Using LDA in VASP 6.6.1, I searched for the biaxial strain in the (10-10) plane at which Ga2CS (P3m1) has a band gap of 0.897 eV, with a tolerance of 0.010 eV. Only a fixed set of settings was available for the calculations, namely 0, +1.2, +2.4 and +3.6 %, so the answer has to be one of these.

At 0 %, the first calculation gives 1.081 eV.

The first run used the setting at one end of the available range, and the value it gave was too high. This meant that only the settings on one side of it were left to try, so the next run used +1.2 %, which gave 1.025 eV.

The last two runs, joined by a straight line, point to about +3.9 %. At +3.6 %, the closest setting to that, the value is 0.890 eV.

This is within the tolerance, so the search ended here.